At what strain along [100] under uniaxial stress does the uniaxial stress of Si3Ge (C2/m) reach −2.1 GPa, to within 0.2 GPa? This is answered with a series of GFN1-xTB calculations in tblite. Runs are possible at -1.5, -0.75, +0.75 and +1.5 % and at no other setting.

The search begins with a run at −0.75 %. The result is −1.0 GPa. Because more stretching needs more tensile stress and the current value is too high, the workflow selects −1.5 % as the next setting. It returns −2.0 GPa. The result is close enough to −2.1 GPa, and the search stops here after two runs.